Looking through crystals that contain selenium for a crystal with a given band gap

This search asks which of 12 crystals that contain selenium reaches a band gap of 1.414 eV, within 0.100 eV. The band gap is computed for a single candidate at each step, with LDA in SIESTA. All calculations start from structures relaxed earlier with PBE. We already have the mean atomic mass for all candidates, as listed below.

| candidate | structure | mean atomic mass (u) |
|---|---|---|
| SrSnSe3 | Pnma | 88.65 |
| NaCrSeS | R3m | 46.50 |
| Fe3Se2S | P6_3/mmc | 59.59 |
| Mg4Te2SeS | P4mm | 57.93 |
| MgZnSeS | P3m1 | 50.18 |
| NaLiSe | half-Heusler | 36.30 |
| In4Te2SeS | Cm | 103.19 |
| PtTeSe | P3m1 | 133.88 |
| MgZn3Cd2Hg2Se8 | Cm | 92.39 |
| In2CdSe4 | spinel | 93.99 |
| Mg3ZnCd2Hg2Se8 | Cm | 87.25 |
| Mg5SeS4 | R3m | 32.87 |

For crystals that contain selenium, earlier results suggest a simple guide: a higher mean atomic mass usually comes with a smaller band gap.

The search begins with SrSnSe3, which gives 0.325 eV. Too low. We move to NaCrSeS, whose mean atomic mass is lower at 46.50 u, and get 0.708 eV. That is too low, so the next candidate should have a lower mean atomic mass: Mg5SeS4, with 32.87 u. It gives 2.615 eV. The last two results, joined by a straight line, call for a mean atomic mass of about 41.45 u. We take NaLiSe, the nearest remaining match at 36.30 u, and get 2.387 eV. After four runs, the search ends without a match. Judging by the results so far and the rule that guided the search, the crystal we want should have a mean atomic mass between 36.30 u and 46.50 u, but none of the untried candidates falls in that range. The closest result came from NaCrSeS, at 0.708 eV.